We have 12 crystals that contain zinc and want the one whose formation energy is -0.303 eV/atom, give or take 0.070 eV/atom. Each candidate is calculated separately with SevenNet-0+D3(BJ) in SevenNet 0.13.0. The mean atomic mass of each candidate, known in advance, is listed here.

| candidate | structure | mean atomic mass (u) |
|---|---|---|
| Mg4ZnSnO6 | P-3m1 | 31 |
| ZnCd2HgTe4 | Cm | 125 |
| MgZnCl4 | P2/m | 39 |
| ZnCdO2 | P3m1 | 52 |
| Mg2Zn3Cd2Se7 | R3m | 73 |
| TaZnSbO6 | F-43m | 52 |
| ZnSnO2 | Cm | 54 |
| MgZn2O3 | P2_1/m | 34 |
| ZnCd2Se3 | Imm2 | 88 |
| Mg4ZnHgO6 | P-3m1 | 38 |
| ZnCdHgTe3 | P3m1 | 127 |
| ZnSnO2 | I4mm | 54 |

A rule of thumb from earlier work on crystals that contain zinc: where the mean atomic mass is higher, the formation energy is mostly higher. This guides the choice here.

The first candidate is ZnCd2Se3, and its formation energy comes out at -0.601 eV/atom. We are below the target, so I chose ZnCd2HgTe4, which has a higher mean atomic mass (125 u). The calculation gives -0.300 eV/atom. So this crystal is the one, found after two runs.